**Finding the biaxial strain in its plane at which Mg2SnBr6 (single layer) reaches a given film height**

At which biaxial strain in its plane would the film height of Mg2SnBr6 (single layer) come to 3.44 Å, within 0.02 Å? This was determined by SevenNet-0 calculations in SevenNet. Only the settings -3, -1.5, 0, +1.5 and +3 % were available for the runs.

A first calculation was made at 0 %. The result was 3.29 Å. Being too low, the first result alone did not indicate which way to move. A second run at +3 % gave 3.10 Å.

A straight line through the last two runs reached the target at about -2.4 %. The nearest setting available was -3 %, which gave 3.48 Å. The runs at -3 % and 0 % enclosed the target. A run at -1.5 %, between them, gave 3.38 Å. The search ended without a setting that met the tolerance. The target of 3.44 Å lay between the results for the neighbouring settings -3 % and -1.5 %, but neither was close enough. The closer of the two was -3 %, with 3.48 Å. A straight line between the two results reached the target at about -2.4 %.